# Crystals of space group Cc screened for a target density

Calculations with PBEsol in VASP are used to search 14 crystals of space group Cc. The target is a density of 3.023 g/cm³, with a tolerance of 0.100 g/cm³. One candidate is calculated at a time.

We already know the mean atomic mass of all candidates. It is listed below.

```
candidate  mean atomic mass (u)
Al2Ga2CO4                    30
SiGe                         50
Cd3TeSeS                     96
HfGeN2O                      59
Cd4GeS6                      65
AlGaS3                       39
Ga3P2N                       48
Al2Se3                       58
RbZnH2I3O                    69
SiC                          20
GaCuSeS                      61
SiGeSnN4                     39
AlGaSe3                      67
TiGeN2O                      33
```

For crystals of space group Cc, earlier results indicate that the mean atomic mass and the density tend to rise together. This informs which candidate to try.

The starting candidate is SiGeSnN4. The value obtained is 5.492 g/cm³. This is too high. The next candidate should have a lower mean atomic mass. We take SiC, with a mean atomic mass of 20 u. It gives 3.084 g/cm³. The target is reached with SiC, at 3.084 g/cm³. In total, two runs were needed.